The question: at which biaxial strain in its plane does the film height of NiICl (single layer) reach 2.80 Å, within 0.01 Å? Calculations with PBEsol in Quantum ESPRESSO 7.5 answer it. Runs are available only at -1.2, 0, +1.2 and +2.4 %.

The search starts at +2.4 %, which gives 2.69 Å. The search starts at the edge of the range of settings. That first value is already too low. So every remaining candidate lies on one side. Next comes 0 %. The result is 2.76 Å. A linear estimate from the last two runs points to about -1.4 %. The closest setting we can use is -1.2 %. The result there is 2.80 Å. The result is close enough to 2.80 Å. The search is complete after three runs.